Using GPAW with LDA, we locate the biaxial strain in the (110) plane at which Si (diamond) reaches a strain normal to the plane of 0.9 % to within 0.2 %. The available settings are limited to -3, -1.5, +1.5 and +3 %.

We start at +1.5 % and obtain −0.7 %.

The current value is too low. Since a crystal that is stretched in a plane usually gets thinner across it, the next run uses −1.5 % and gives 0.9 %.

This lies within the tolerance of the target, and the search ends here.